The aim here is to find which of 10 crystals that contain silver has a mean nearest-neighbour distance of 2.43 Å within 0.03 Å, calculating the mean nearest-neighbour distance with PBEsol in VASP 6.6.1 for one candidate at a time.

The mean atomic mass, already known for each candidate, is listed in the following table.

```
candidate,structure,mean atomic mass (u)
AlAgTeS,I2_12_12_1,74
Al2Ag2S3O,C2,48
CuAg,P2_1/m,86
Co2CuAg,P2/m,72
NiCuAgSn,Pmmm,87
CuAgB2H8,P3m1,17
MgAgSn,half-Heusler,84
GaInCd4Ag2Se8,Amm2,93
In4Ag,P-6m2,113
Cu2AgSn2,P3m1,94
```

Among crystals that contain silver, a higher mean atomic mass has mostly gone along with a larger mean nearest-neighbour distance in earlier results, which served as a guide in this search.

NiCuAgSn is taken first, and its mean nearest-neighbour distance comes to 2.65 Å.

Being too high, the result leads to AlAgTeS, a candidate with a lower mean atomic mass of 74 u. Its calculation gives 2.43 Å.

This crystal meets the target within the tolerance and ends the search.